Among 11 crystals that contain tellurium, find one with a longitudinal speed of sound of 3.1 km/s to within 0.1 km/s. Each candidate needs its own PBEsol calculation in GPAW. Below is the volume per atom for each candidate. These values come from earlier calculations.

| candidate | structure | volume per atom (Å³) |
|---|---|---|
| Cd2HgTeS2 | P3m1 | 27.7 |
| Cu4SiGeTe6 | Cm | 25.8 |
| Cd4TeSeS2 | Pmm2 | 27.6 |
| Zn2CdTeSe2 | P3m1 | 26.0 |
| Cd2TeSe | P-4m2 | 30.8 |
| GeSn2Te2Se | P3m1 | 27.7 |
| Li2AlGaTe4 | I-4 | 29.5 |
| Zn3TeS2 | I-4m2 | 21.9 |
| In3AuSb2Te2 | P-4m2 | 33.4 |
| Zn2TeSe | Pmc2_1 | 25.0 |
| Ga2Te5 | I4/m | 30.0 |

Earlier work on crystals that contain tellurium helps here. In those crystals, the longitudinal speed of sound mostly falls as the volume per atom rises. So we pick candidates accordingly.

First up is Zn3TeS2, with a result of 4.7 km/s.

A larger volume per atom should bring the value down. So we try Ga2Te5, at 30.0 Å³. The result is 2.8 km/s.

Drawing a straight line through the last two results suggests a volume per atom of about 28.7 Å³. Next is Li2AlGaTe4, which comes nearest with 29.5 Å³. It returns 3.3 km/s.

No match, then. The volume per atom of the wanted crystal ought to lie between 29.5 Å³ and 30.0 Å³. That follows from the results and from the rule that guided the search. Yet none of the remaining candidates has a volume per atom in that range. The best result was for Li2AlGaTe4: 3.3 km/s.